I am looking for a crystal among 10 crystals that contain titanium whose formation energy is -0.684 eV/atom, within 0.040 eV/atom. Each candidate is calculated in turn with PET-OMat-S in UPET.

For each candidate, the table below lists the mean nearest-neighbour distance from earlier calculations.

| candidate | structure | mean nearest-neighbour distance (Å) |
|---|---|---|
| Ti3TaSi6Ge2 | C2 | 2.568 |
| TiTaNb5Ru7 | Amm2 | 2.664 |
| TiMnTlPt | F-43m | 2.805 |
| TiVCo2Si2 | Pmc2_1 | 2.357 |
| ZrHf2Ti2N5 | Cm | 2.184 |
| Ti2AlCo2Ir | Amm2 | 2.559 |
| Ti3CrC2 | P6_3/mmc | 2.219 |
| Ti2NbCN2 | P3m1 | 2.144 |
| HfTi3Si2Ge2 | Fmmm | 2.657 |
| TiWN2 | P4/mmm | 2.148 |

Earlier results for crystals that contain titanium show that those with a larger mean nearest-neighbour distance mostly have a higher formation energy. This guides the choice of the next candidate.

First candidate: Ti2NbCN2, with a formation energy of -1.298 eV/atom. That is too low, so the next candidate should have a larger mean nearest-neighbour distance: TiVCo2Si2, with 2.357 Å. It gives -0.706 eV/atom. With this, the crystal that meets the target of -0.684 eV/atom is found, and the search ends.